**Value of the share of Hf replaced by Ti for a chosen volume per atom in Hf8C5 (R-3m)**

Which share of Hf replaced by Ti gives Hf8C5 (R-3m) a volume per atom of 13.060 Å³, within 0.200 Å³? Runs with SevenNet-l3i5 in SevenNet settle the question. Calculations are available only at the following settings: 0, 12.5, 50, 75 and 100 %.

The search begins at 100 %, with a result of 12.467 Å³. Since the first run sat at the edge of the available settings and fell short, the next run uses 50 % from the remaining side. The result is 14.008 Å³. A linear estimate from the last two runs points to about 81 %. The closest setting available is 75 %, which gives 13.141 Å³. The target of 13.060 Å³ is thus met within the tolerance, and the search stops here.

The runs described above are listed below in the order in which they were made.

```
share replaced (%)	volume per atom (Å³)
100	12.467
50	14.008
75	13.141
```